**How to set the biaxial strain in the (001) plane so that K4NaCl5 (C2/m) reaches a chosen mean nearest-neighbour distance**

At what biaxial strain in the (001) plane does K4NaCl5 (C2/m) reach a mean nearest-neighbour distance of 2.9696 Å, to within 0.0020 Å? Calculations with SevenNet-l3i5+D3(BJ) in SevenNet can settle this. The settings available are -2, -1, 0, +1 and +2 %. No other values can be run.

The run at 0 % is the starting point, and it yields 2.9943 Å. The value so far is too high. Since stretching a crystal usually moves its atoms apart, the next setting to try is -2 %, and that gives 2.9698 Å. That meets the target within the tolerance, and the search ends here.